Screening of crystals of three elements for a target maximum zone-centre phonon frequency without LO shift

It is to be found which of 15 crystals of three elements reaches a maximum zone-centre phonon frequency without LO shift of 463 cm⁻¹ to within 20 cm⁻¹. For this, PET-OMat-S calculations in UPET 0.3.1 are run on one candidate at a time. Values of mean nearest-neighbour distance from earlier calculations are given below for each candidate.

```
candidate	structure	mean nearest-neighbour distance (Å)
InCuSe2	I-42d	2.4960
Ti2NiRu	P4/mmm	2.6295
BaMg2Al2	Cm	2.9365
Ge4SeS3	Cmmm	2.7296
HfMoSi	Ima2	2.6174
Ta3NbC4	C2/m	2.2351
LiYTe2	R3m	2.8688
ScNbGe4	I422	2.7608
LiCuS	P4_2/mmc	2.4136
Ti2VSi3	Amm2	2.5890
Hf3Ge3N8	R3	1.9085
Co2RhRu	C2/m	2.5717
Li2CN2	I4/mmm	1.5725
K4CdP2	R-3m	2.9369
Sc2ZnIr	Heusler	2.8394
```

Among crystals of three elements, a larger mean nearest-neighbour distance has mostly been found together with a lower maximum zone-centre phonon frequency without LO shift in earlier results. The choice of the next candidate is guided by this.

A first calculation was made for LiYTe2, giving 261 cm⁻¹. Since the result was too low, Ge4SeS3 was chosen next for its smaller mean nearest-neighbour distance of 2.7296 Å. A value of 208 cm⁻¹ was obtained. The result for Ge4SeS3 moved away from the target, against the rule of thumb, so the mean nearest-neighbour distance is evidently not all that counts. The search was continued. To bring the result up, a candidate with a smaller mean nearest-neighbour distance is needed. The next calculation is for InCuSe2, with a mean nearest-neighbour distance of 2.4960 Å, and gives 197 cm⁻¹. With InCuSe2, the result moved in the wrong direction, contrary to the rule of thumb. The mean nearest-neighbour distance alone is evidently not decisive, and the search was carried on. To bring the result up, a candidate with a smaller mean nearest-neighbour distance is needed. The next calculation is for Ta3NbC4, with a mean nearest-neighbour distance of 2.2351 Å, and gives 655 cm⁻¹. Drawing a straight line through the last two results gives a mean nearest-neighbour distance of about 2.3445 Å for the target. Among those left, LiCuS (2.4136 Å) is nearest, and it yielded 467 cm⁻¹. The target of 463 cm⁻¹ is met by this crystal, so the search is ended here.